We have 11 crystals that contain ruthenium and want the one with a density of 6.77 g/cm³, allowing 0.20 g/cm³. The density is calculated with PBEsol in GPAW for one candidate at a time.

The following table gives the known mean atomic mass for each candidate.

```
candidate   structure  mean atomic mass (u)
MgZrAlRu        F-43m                  60.9
RuSi        NiAs type                  64.6
PtRuSiGe           Pm                  99.2
GaRu2Bi          P2_1                 120.2
LaMnRuSi2       I-4m2                  70.2
Ga4Ru3           C2/m                  83.2
RuP2             Pnnm                  54.3
Ni7Ru           Im-3m                  64.0
Al4Co2PtRu       Cmmm                  65.2
Ru4GeSn         P-6m2                  99.3
Al2CuRu          Cmme                  54.6
```

Earlier results for crystals that contain ruthenium show that those with a higher mean atomic mass mostly have a higher density. We use this to guide the choice.

First we calculate MgZrAlRu and obtain 6.03 g/cm³. We need a higher result, which points to a higher mean atomic mass. LaMnRuSi2, with 70.2 u, gives 6.82 g/cm³. That meets the target of 6.77 g/cm³ within the tolerance, so this is the crystal we wanted.